# Finding the pressure that gives ZrMoS4 (P2/m) the volume per atom we want

Suppose we want the volume per atom of ZrMoS4 (P2/m) to be 18.449 Å³, give or take 0.100 Å³. What pressure is needed? Calculations with optB88-vdW, using CP2K 2026.2, will tell us. Runs are possible at 0, 2, 4 and 8 GPa, and at no other settings in between or beyond these.

A first run at 0 GPa returns 19.848 Å³.

So far the value is too high. Since pressure lowers the volume per atom, the next setting to try is 2 GPa, which gives 19.074 Å³.

A linear estimate from the last two runs points to about 3.6 GPa. The nearest setting we can use is 4 GPa, and it gives 18.492 Å³.

This is within the tolerance, so the search ends here.

Here, in order, is the full list of runs that we have just worked through.

| pressure (GPa) | volume per atom (Å³) |
|---|---|
| 0 | 19.848 |
| 2 | 19.074 |
| 4 | 18.492 |